The aim is to find the biaxial strain in the (10-10) plane at which the mean nearest-neighbour distance of Si3Sn2C5 (R3m) reaches 1.937 Å, within 0.001 Å. Calculations with PBEsol in VASP are used to answer this. At settings other than 0, +1, +2 and +3 %, no runs could be done.

At 0 %, the first calculation gives 1.928 Å. Up to this point the value was too low. It is known that stretching a crystal usually moves its atoms apart, so the search moved to +2 % and obtained 1.946 Å. A straight line through the last two runs reaches the target at about +1.0 %. The nearest available setting is +1 %, which gives 1.937 Å. The difference from the target is within the tolerance, and the search was complete after three runs.

The complete set of runs, in the order in which they were made, is shown in the table below.

```
strain (%)  mean nearest-neighbour distance (Å)
0                                         1.928
2                                         1.946
1                                         1.937
```